At which shear strain between [001] and [010] does the minimum direct gap of BaTiO3 (Amm2) reach 3.04 eV, within 0.01 eV? You answer this with r2SCAN calculations in the unnamed code. You can run the calculation only at 0, +1.8, +3.6 and +5.4 %.

A first calculation at 0 % gives 3.09 eV. The first value is too high, and the setting behind it already lies at the edge of the range. The remaining candidates all lie on one side, and +1.8 % comes next. It yields 3.04 eV. This lies within the tolerance, so the search stops.